## Finding the strain along [0001] under uniaxial stress for a target static permittivity in Y2ScAlO6 (R-3)

This search concerns Y2ScAlO6 (R-3) and its static permittivity. The target is 26.10, with a tolerance of 0.10. The setting to vary is the strain along [0001] under uniaxial stress, and the runs use PBEsol in VASP. Calculations are available only at -1.6, -0.8, 0, +0.8 and +1.6 %.

The search starts at 0 %. The result is 25.49. The result is below the target. A single run gives no direction. So a second run follows at +0.8 %, and it gives 24.76.

A linear estimate from the last two runs puts the target near −0.67 %. The closest setting that can be used is −0.8 %. The run there gives 26.07. The result falls inside the tolerance. The search is complete.